### Tuning the band gap of Mg2Cd3Te5 (I-4m2) by share of Cd replaced by Hg

At which share of Cd replaced by Hg does the band gap of Mg2Cd3Te5 (I-4m2) come to 2.4 eV? The answer is found by calculations with HISS in the unnamed plane-wave code. A deviation of up to 0.1 eV is accepted. The crystal structures were relaxed beforehand with HSE06. Calculations are restricted to the settings 0, 16.7, 66.7, 83.3 and 100 %.

A first calculation is made at 100 %. It returns 1.3 eV. The first run used the setting at one end of the range, and its value is too low. Only settings on one side of it remain. The next run uses 66.7 %. It gives 1.7 eV.

The value approached the target but did not reach it. The setting is moved further, to 16.7 %. There the value is 2.2 eV. More change in the same direction is needed. The next run uses 0 %. It yields 2.5 eV. The target of 2.4 eV is reached within the tolerance. The search stops after four runs.

The table below lists all runs described above, in the order in which they were made.

```json
[
  {"share replaced (%)": 100, "band gap (eV)": 1.3},
  {"share replaced (%)": 66.7, "band gap (eV)": 1.7},
  {"share replaced (%)": 16.7, "band gap (eV)": 2.2},
  {"share replaced (%)": 0, "band gap (eV)": 2.5}
]
```